The goal is a band gap of 0.56 eV, within 0.05 eV. There are 11 films that contain gallium to choose from, and each is calculated with PBE in SIESTA 5.4.2 only when needed. The table below lists the mean nearest-neighbour distance of every candidate, taken from earlier calculations.

| candidate | crystal structure | film | mean nearest-neighbour distance (Å) |
|---|---|---|---|
| AlGaSbAs(11-20) | P3m1 | 8.5 Å | 2.54 |
| BaGaCu2(11-20) | R-3m | 6.5 Å | 2.69 |
| GaInN2(11-20) | – | 7 Å, Ga at the surface | 1.96 |
| Ga3Pt2(0001) | – | 10 Å, Ga at the surface | 2.60 |
| GaSb(110) | – | 13 Å, Sb at the surface | 2.69 |
| Ti2Ga3Ge3(100) | – | 8 Å, Ge at the surface | 2.70 |
| LiTa6Ga2C3(10-10) | – | 8 Å, Li at the surface | 2.28 |
| Ga2InPt2(0001) | – | 10 Å, In at the surface | 2.62 |
| Ga3Sb2P(110) | – | 13 Å, P at the surface | 2.57 |
| Ga2PN(11-20) | R3m | 7.1 Å | 2.05 |
| Al2GaAs3(100) | I-4m2 | 8.0 Å | 2.48 |

To pick the next candidate, we use a trend seen in earlier results for films that contain gallium: a larger mean nearest-neighbour distance mostly comes with a smaller band gap. The search begins with AlGaSbAs(11-20), whose band gap is 1.18 eV. That is too high, so the next candidate should have a larger mean nearest-neighbour distance: Ti2Ga3Ge3(100), with 2.70 Å. It gives 0.00 eV. Next, a linear estimate from the last two results gives a mean nearest-neighbour distance of about 2.62 Å, so Ga2InPt2(0001) (2.62 Å) is calculated. It gives 0.00 eV. With the value below the target, Ga3Sb2P(110) is chosen for its smaller mean nearest-neighbour distance of 2.57 Å. It yields 0.28 eV. Here the search comes to an end without finding a suitable crystal. Based on the results and on the rule used to choose candidates, a mean nearest-neighbour distance between 2.54 Å and 2.57 Å would be needed, but none of the untried candidates has one. For reference, the closest result was for Ga3Sb2P(110), at 0.28 eV.